Locating the share of Co replaced by Ni at which Hf3Co2Si3 (Cmcm) reaches a set density of states near the Fermi level

We search for the share of Co replaced by Ni that brings the density of states near the Fermi level of Hf3Co2Si3 (Cmcm) to 0.66 states/eV per atom, allowing 0.01 states/eV per atom, using r2SCAN+rVV10 in the unnamed code. Only the settings 0, 25, 50, 75 and 100 % can be computed, and the search is restricted to them.

Starting from 75 %, the calculation returns 0.49 states/eV per atom. This is too low, and one run does not show which way to go. A second run at 25 % gives 0.62 states/eV per atom. From the last two runs, a linear estimate gives 10 %. At 0 %, the closest available setting, the result is 0.66 states/eV per atom. This is within the tolerance, so the search stops here.